Among 11 crystals that contain boron, we search for one with a band gap of 6.920 eV within 0.300 eV, calculating each candidate separately with HSE06 in the unnamed plane-wave code. The crystal structures used here had previously been relaxed with PBE. We start from the mean atomic mass, which is known for all candidates:

| candidate | structure | mean atomic mass (u) |
|---|---|---|
| B6As | R-3m | 20 |
| LaB3O6 | C2 | 27 |
| AlInB2Sb4 | P-4m2 | 81 |
| BN | wurtzite | 12 |
| FePdB2 | Pmn2_1 | 46 |
| ScB3O6 | C2 | 17 |
| InBSb2 | P-4m2 | 92 |
| Sc2Al3BN6 | P3m1 | 22 |
| B2PN | P3m1 | 17 |
| Mg6Zn2BN | P4/mmm | 30 |
| B2SbN | P3m1 | 39 |

Here we rely on earlier results for crystals that contain boron, in which a higher mean atomic mass mostly goes together with a smaller band gap.

Starting with InBSb2, the calculation gives a band gap of 0.000 eV. As the value falls short of the target, the next candidate should have a lower mean atomic mass. This is LaB3O6, at 27 u, which gives 6.775 eV. The search ends with LaB3O6 at 6.775 eV, after two runs.